**Matching a wanted effective electron mass among single layers**

We have 14 single layers and want one with an effective electron mass of 0.814 mₑ, allowing 0.030 mₑ. Calculations with LDA in GPAW are made for one candidate at a time. Before these calculations, the structures were relaxed with a different method, PBE+D3(BJ).

For each candidate, the table lists the band gap from earlier calculations.

| candidate | band gap (eV) |
|---|---|
| MgZnCl4 | 4.33 |
| Bi2TeSe2 | 1.07 |
| WMo2Se2S4 | 1.71 |
| GaSe | 1.89 |
| W2MoSe2S4 | 1.76 |
| TiSn2S6 | 0.43 |
| MgI2 | 3.79 |
| GeSn3Se4S4 | 0.46 |
| Ga3InSe4 | 1.67 |
| Si3As2O9 | 5.29 |
| GeSn2Se4S2 | 0.33 |
| Mg4H2O5 | 2.71 |
| MgHgI4 | 1.92 |
| Sn3Se5S | 0.78 |

Earlier results for single layers show that those with a larger band gap mostly have a larger effective electron mass. We use this to guide the choice.

The first candidate is Sn3Se5S, and its effective electron mass comes out as 0.330 mₑ.

We fall short of the target, so the next candidate is Bi2TeSe2, with a larger band gap of 1.07 eV. Its result is 0.089 mₑ.

Here the rule of thumb fails: the result for Bi2TeSe2 moved away from the target. The band gap alone does not fix the outcome, and we keep searching. Since we are below the target, we choose a crystal with a larger band gap. Ga3InSe4, at 1.67 eV, gives 0.154 mₑ.

The value lies below the target. Moving to a larger band gap, we calculate MgHgI4, whose band gap is 1.92 eV, and get 0.538 mₑ.

This is too low, so we turn to a crystal with a larger band gap: Mg4H2O5, whose band gap is 2.71 eV. It gives 0.810 mₑ.

The search is finished, since this crystal comes close enough to 0.814 mₑ. It took five runs.